For TaMoN2 (Pmm2), the aim is to locate the share of N replaced by C at which the lattice parameter b equals 5.0822 Å within 0.0050 Å. The runs below were done with PBEsol in the unnamed plane-wave code. Calculations for this entry are available only at 0, 16.7, 66.7, 83.3 and 100 %.

A first calculation at 100 % returns 5.1051 Å. Too high at the extreme setting, so the next run moves inward. At 66.7 % the result is 5.0648 Å. Taking a straight line through the previous two runs, the target falls at about 81 %, and the closest setting that can be used, 83.3 %, produces 5.0843 Å. The result lies within the allowed deviation from the target, so the search ends after three runs.